# Target electron affinity of Cu2WS4 (P-42m): scan over number of layers

This search looked for the number of layers at which Cu2WS4 (P-42m) had an electron affinity of 4.24 eV, within 0.01 eV. All runs used PBE+D3(BJ) in the unnamed code. The available settings were 1, 2, 3 and 4 layers, and no runs were made at other values.

Starting at 1 layer, the calculation returned 4.05 eV. The opening run sat at one end of the range of settings, and its result was too low. That left settings on one side only, and the run at 3 layers that followed gave 4.24 eV. The value fell within the tolerance around the target of 4.24 eV, which ended the search.